Here the search is over 9 crystals that contain bismuth for a density of 5.01 g/cm³, allowing 0.30 g/cm³. The calculations are done one at a time with PBE in VASP. Each candidate's mean atomic mass is known beforehand and shown below.

```
candidate                   mean atomic mass (u)
Ta2Bi2O (I4/mmm)                             159
BiTe4 (P-43m)                                144
BBi (P6_3/mmc)                               110
TaBeBi3 (cubic perovskite)                   163
RuBi (P2_13)                                 155
BiSbS4 (R-3m)                                 76
Be3BiAs (Pm-3m)                               62
AuBi (zinc blende)                           203
Bi3S (P-6m2)                                 165
```

In crystals that contain bismuth, the mean atomic mass and density have tended to move together in earlier results: a higher mean atomic mass mostly means a higher density. That guides the search.

For the first calculation I took BiTe4. The result is 6.53 g/cm³.

This is too high. Going to a lower mean atomic mass leads to BBi, at 110 u, which gives 8.59 g/cm³.

For BBi the result moved away from the target, which shows that the mean atomic mass alone is not a reliable guide. Since the result is too high, I moved to a crystal with a lower mean atomic mass, namely Be3BiAs (62 u), which gives 4.98 g/cm³.

With this result the crystal counts as a match for 5.01 g/cm³, and no further candidates need to be checked.